Finding the biaxial strain in the (11-20) plane at which Cu (hcp) reaches a given Fermi velocity

At which biaxial strain in the (11-20) plane does the Fermi velocity of Cu (hcp) reach 9.71 ×10⁵ m/s, within 0.01 ×10⁵ m/s? Calculations with WC in FLEUR answer this. Relaxation of the structures was done earlier with PBEsol. Runs are available only at 0, +1, +2 and +3 %.

The run at 0 % comes first and gives 9.65 ×10⁵ m/s.

Since the first run was already at an end of the range and came out too low, all remaining settings lie on one side. +2 % is next and gives 9.70 ×10⁵ m/s.

This lies close enough to the target of 9.71 ×10⁵ m/s, and the search is complete after two runs.